Screening crystals that contain lanthanum for a given longitudinal speed of sound

We search 13 crystals that contain lanthanum for a longitudinal speed of sound of 6.95 km/s, allowing 0.20 km/s. The longitudinal speed of sound of each candidate is computed separately with MACE-MPA-0 in MACE. The table lists the volume per atom for each candidate, taken from earlier calculations.

\begin{tabular}{lr}
\hline
candidate & volume per atom (Å³) \\
\hline
LaTaTe4 (Cmc2\_1) & 32.34 \\
La5YO9 (R3) & 16.09 \\
La4HfTi3O14 (R-3m) & 13.40 \\
La4BiSbO4 (P4/nmm) & 23.22 \\
La2AsO2 (I4/mmm) & 20.59 \\
La2Te2BrCl (Pmc2\_1) & 29.65 \\
La3ZnO4 (P-43m) & 22.85 \\
LaNdB4C4 (P4/m) & 11.21 \\
La3Sb2S (P-3m1) & 31.70 \\
La6LuSc (Pmm2) & 34.48 \\
Cs2NaLaCl6 (P4/mmm) & 35.30 \\
LaYCO (R3m) & 17.15 \\
La2ScAlO6 (Fm-3m) & 12.13 \\
\hline
\end{tabular}

In earlier results for crystals that contain lanthanum, the volume per atom and the longitudinal speed of sound mostly moved in opposite directions, with a larger volume per atom matching a lower longitudinal speed of sound. This informs which candidate comes next.

The first candidate is La2AsO2, and its longitudinal speed of sound comes out as 4.82 km/s.

Since the value is below the target, we turn to LaNdB4C4, with a smaller volume per atom of 11.21 Å³. It returns 7.75 km/s.

Linear estimate from the last two results: a volume per atom of about 13.77 Å³. The nearest remaining candidate, La4HfTi3O14 at 13.40 Å³, gives 6.85 km/s.

The result is close enough to 6.95 km/s, and this crystal completes the search.